## Selecting a crystal with a target mean nearest-neighbour distance from crystals of space group C2/m

Which of 15 crystals of space group C2/m reaches a mean nearest-neighbour distance of 2.645 Å, within 0.040 Å? To answer this, the mean nearest-neighbour distance is calculated with PBEsol in VASP, one candidate after another. Each candidate's mean atomic mass is available beforehand and is given in the following table.

<table>
<tr><th>candidate</th><th>mean atomic mass (u)</th></tr>
<tr><td>AgIrRu2</td><td>126</td></tr>
<tr><td>Mg3Sb2</td><td>63</td></tr>
<tr><td>Y2Ta2O9</td><td>53</td></tr>
<tr><td>SnPb4Se4S</td><td>130</td></tr>
<tr><td>Rb4NCl</td><td>65</td></tr>
<tr><td>Au3Hg2</td><td>198</td></tr>
<tr><td>K3La2YTe6</td><td>104</td></tr>
<tr><td>Zr3MoC4</td><td>52</td></tr>
<tr><td>Sc2C3N6</td><td>19</td></tr>
<tr><td>Pb5TeSe4</td><td>148</td></tr>
<tr><td>CdHg4Te3Se2</td><td>146</td></tr>
<tr><td>Al3Ni2Cu3</td><td>49</td></tr>
<tr><td>Ni2Ir3</td><td>139</td></tr>
<tr><td>NbSb2</td><td>112</td></tr>
<tr><td>Ba4Co2P3Cl3</td><td>72</td></tr>
</table>

The choice of candidates is guided by earlier results for crystals of space group C2/m, in which the mean nearest-neighbour distance is mostly larger where the mean atomic mass is higher.

The first crystal calculated is Sc2C3N6, which gives 1.399 Å.

With the value too low, the next choice is Pb5TeSe4, which has a higher mean atomic mass of 148 u and gives 3.055 Å.

The last two results, joined by a straight line, point to a mean atomic mass of about 116 u. The search therefore continues with NbSb2, whose mean atomic mass of 112 u is the closest among those left, and obtains 2.840 Å.

Drawing a straight line through the two most recent results places the target near a mean atomic mass of 79 u, so Ba4Co2P3Cl3, the closest of those left at 72 u, is calculated next and yields 2.649 Å.

This crystal is therefore the one that was sought, and the search ends here.